This brief records a search among 14 crystals that contain titanium for a density of 5.21 g/cm³ (tolerance 0.10 g/cm³). Each candidate is calculated in turn with VASP at the PBEsol+D3(BJ) level. Known values of mean atomic mass for the candidates are listed in the following table.

```
candidate  structure  mean atomic mass (u)
Ti2HC           R-3m                    27
HfTi         WC type                   113
BaTiO3          P4mm                    47
TiSi2           Fddd                    35
BaTiO3           R3m                    47
TiCo       CsCl type                    53
TiC        rock salt                    30
TiTe2         P4/mmm                   101
BaTiO3          Amm2                    47
TiAl3         I4/mmm                    32
TiSe          P4/nmm                    63
TiO        NiAs type                    32
TiB2          P6/mmm                    23
TiAl       CsCl type                    37
```

The selection is guided by a trend seen in earlier results for crystals that contain titanium: those with a higher mean atomic mass tend to have a higher density. The search starts with BaTiO3 (R3m), and the result is 6.20 g/cm³. The value lies above the target. Moving to a lower mean atomic mass, the next choice is TiC (mean atomic mass: 30 u), with the result 5.15 g/cm³. This candidate satisfies the target within the tolerance, which completes the search after two runs.